## On the choice of strain along [0001] under uniaxial stress for a given mean nearest-neighbour distance of MgZn3Se2S2 (P3m1)

Calculations with MACE-MPA-0, performed in MACE, are used to determine the strain along [0001] under uniaxial stress at which the mean nearest-neighbour distance of MgZn3Se2S2 (P3m1) equals 2.435 Å to within 0.001 Å. Within this study, a crystal can be evaluated at -2.25, -1.5, -0.75 and 0 % only.

Starting at -0.75 %, one obtains 2.431 Å. The result up to this point is too low. Given that stretching a crystal usually moves its atoms apart, the setting 0 % is examined next. It gives 2.436 Å. This is within the tolerance around the target, and no further runs are needed. The search required two runs in total. Interpolated between the runs, the setting that gives exactly 2.435 Å lies near -0.150 %.